From a set of 14 films that contain tantalum, a crystal with a surface energy of 2.2 J/m², within 0.1 J/m², is to be found by successive PBE calculations with VASP 6.6.1.

For each candidate, the mean nearest-neighbour distance obtained in earlier calculations is summarised in the table below.

| candidate | crystal structure | film | mean nearest-neighbour distance (Å) |
|---|---|---|---|
| TaN(10-10) | NiAs type | 7.6 Å | 2.1766 |
| Ta2Nb3N5(100) | C2 | 15.5 Å | 2.1737 |
| TiTaNbC3(010) | Imm2 | 6.7 Å | 2.1471 |
| TaBiO4(110) | I4_1/amd | 5.3 Å | 1.9266 |
| TaAlO4(001) | P2/c | 4.9 Å | 1.8414 |
| YTaO4(001) | P2_1/c | 3.8 Å | 1.9520 |
| TiTa2Si6(001) | C222 | 19.8 Å | 2.5769 |
| Li2TaNbO6(010) | Amm2 | 6.6 Å | 1.8778 |
| TiTa3NbC5(010) | Imm2 | 8.9 Å | 2.1367 |
| TaNbAsP(11-20) | P3m1 | 6.7 Å | 2.5056 |
| TiTaSi2(100) | Immm | 5.4 Å | 2.5801 |
| TaAlSiC(11-20) | R3m | 9.2 Å | 2.1723 |
| TaAl(010) | Cmmm | 14.8 Å | 2.7969 |
| LuTaO4(001) | P2/c | 5.2 Å | 1.9199 |

In previous results for films that contain tantalum, the mean nearest-neighbour distance and the surface energy tend to rise together, so a larger mean nearest-neighbour distance is taken to indicate a higher surface energy when candidates are selected. For TiTaNbC3(010), chosen as the starting candidate, the surface energy is found to be 1.5 J/m². As the result is too low, TaNbAsP(11-20) is calculated next, its mean nearest-neighbour distance of 2.5056 Å being larger. It yields 2.1 J/m². The target of 2.2 J/m² is thus met by this crystal, and no further candidates were examined.